We look for a band gap of 1.28 eV, within 0.10 eV, among 11 crystals that contain nitrogen. The band gap is calculated with MS2 in VASP 6.6.1, one candidate at a time. We did not relax the structures with the same method. That step was done with PBEsol. The mean atomic mass is already known for every candidate. Here it is:

| candidate | structure | mean atomic mass (u) |
|---|---|---|
| MgGeN2 | Pna2_1 | 31.24 |
| Ru8N5 | P4/mmm | 67.58 |
| Ta4CrW3N8 | P3m1 | 89.96 |
| Si3Ge3N8 | Pm | 29.59 |
| GaIn3N4 | Amm2 | 58.78 |
| Al3InB2N6 | P1 | 25.12 |
| Y2Sc2GaN5 | R3m | 40.75 |
| HfTiCN | R3m | 63.09 |
| Al7InN8 | P4/mmm | 25.98 |
| Sc2GaIn2N5 | Cm | 45.93 |
| HfVCN | R3m | 63.86 |

Earlier results for crystals that contain nitrogen link the two properties the opposite way: a higher mean atomic mass mostly comes with a smaller band gap. This holds for crystals that contain nitrogen, and we use it to guide the choice.

The first candidate is Si3Ge3N8. Its band gap comes out as 3.64 eV. The result is too high. We move to a higher mean atomic mass and take HfTiCN (63.09 u). It gives 0.00 eV. The linear estimate from the last two results is a mean atomic mass of about 51.31 u. Sc2GaIn2N5, at 45.93 u, is the nearest one left. Its result is 1.84 eV. A straight line through the last two results puts the target at a mean atomic mass of about 51.15 u. Of the crystals left, GaIn3N4 comes nearest, at 58.78 u. It gives 0.00 eV. So far the results point to a window. The wanted crystal should have its mean atomic mass between 45.93 u and 58.78 u. That follows from the data and from the rule we searched by. But no untried candidate sits in that window, so the search closes empty. Closest so far: Sc2GaIn2N5, with 1.84 eV.